This protocol describes a search through 12 crystals of space group Cm for a minimum direct gap of 3.09 eV, within 0.10 eV. The candidates are calculated one by one with the unnamed code at the r2SCAN level. The table below lists the volume per atom of each candidate, known from earlier calculations.

| candidate | volume per atom (Å³) |
|---|---|
| GaIn4As5 | 27.3 |
| ZrHfTi2O8 | 13.3 |
| AlB5As2P4 | 13.7 |
| Li2MgSiSe3S | 22.5 |
| AlGa3AsP3 | 20.9 |
| ScZnCuSe3 | 23.8 |
| ZnCd2Hg2S5 | 24.3 |
| La5ScO9 | 16.0 |
| LuAlGa2O6 | 11.8 |
| AlIn4Sb5 | 33.9 |
| Y2ScInN4 | 13.4 |
| WSnO5 | 12.8 |

The choice is guided by earlier results for crystals of space group Cm. In those, crystals with a larger volume per atom mostly show a smaller minimum direct gap.

The first calculation, for WSnO5, gives 2.58 eV. The result is below the target. We therefore choose a candidate with a smaller volume per atom, namely LuAlGa2O6 (11.8 Å³), and obtain 3.14 eV. Hence this crystal is the one we set out to find, and the search ends.